K2GeF6 (P-3m1): transverse strain as a function of strain along [0001] under uniaxial stress

Which strain along [0001] under uniaxial stress gives K2GeF6 (P-3m1) a transverse strain of 0.169 %? The tolerance is 0.020 %. Runs with MACE-MPA-0+D3(BJ) in MACE 0.3.16 settle this. The permitted settings are -1, -0.5, +0.5 and +1 %. Runs at other settings are not possible.

A first calculation at +1 % yields −0.161 %.
The value so far is too low. It is known that a crystal that is stretched in one direction usually shrinks across it. The next setting is chosen on the side this points to. That setting is +0.5 %. It gives −0.082 %.
A linear estimate from the last two runs puts the target near −1.09 %. The run is made at −1 %, the closest setting. The result is 0.173 %.
The result matches the target of 0.169 % within the tolerance. The search stops after three runs.